# Biaxial strain in the (11-20) plane required for a target mean nearest-neighbour distance in Li3P (P6_3/mmc)

We want to find the biaxial strain in the (11-20) plane that brings the mean nearest-neighbour distance of Li3P (P6_3/mmc) to 2.4468 Å, within 0.0010 Å. The mean nearest-neighbour distance is calculated with PBE+D3, using SIESTA 5.4.2. The available settings are limited to 0, +0.5, +1 and +1.5 %, and no runs are possible between or beyond them.

Starting at +0.5 %, the calculation gives 2.4537 Å. With the result too high, the choice of the next setting follows from the fact that stretching a crystal usually moves its atoms apart. Running 0 % gives 2.4465 Å.

The value falls within the tolerance of the target, which completes the search in two runs. If one interpolates between the runs, the 2.4468 Å mark would be hit at roughly +0.021 %.